The aim is to find the strain along [1-100] under uniaxial stress at which SrAl2GaSi (P-3m1) has a mean nearest-neighbour distance of 2.689 Å, to within 0.001 Å. Calculations were performed with r2SCAN using VASP 6.6.1. The search is restricted to the computed settings, namely -2, -1, 0, +1 and +2 %.

A first calculation at 0 % gives 2.686 Å. As stretching a crystal usually moves its atoms apart, and the value obtained so far was too low, the search continued with +2 %. The result was 2.689 Å. As the result falls within the tolerance, the search is complete.